# Biaxial strain in the (001) plane needed for a given density in ScTaSiGeO8 (I-4m2)

The density of ScTaSiGeO8 (I-4m2) is to be brought to 5.724 g/cm³, within 0.010 g/cm³, by varying the biaxial strain in the (001) plane. Each run is a PET-MAD-S 1.6 calculation in UPET. Only the settings 0, +0.8, +1.6 and +2.4 % are available for runs.

The search starts at +0.8 %, which gives 5.761 g/cm³. The result so far is too high. As stretching a crystal usually lowers its density, the search moves to +2.4 %, which yields 5.632 g/cm³. Drawing a straight line through the last two results puts the target near +1.26 %. The run at +1.6 %, the nearest setting, gives 5.696 g/cm³. Result: no setting qualifies. The neighbours +0.8 % and +1.6 % bracket 5.724 g/cm³ without reaching the tolerance. +1.6 % is nearer, with 5.696 g/cm³. On a straight line between them, 5.724 g/cm³ is reached at about +1.26 %.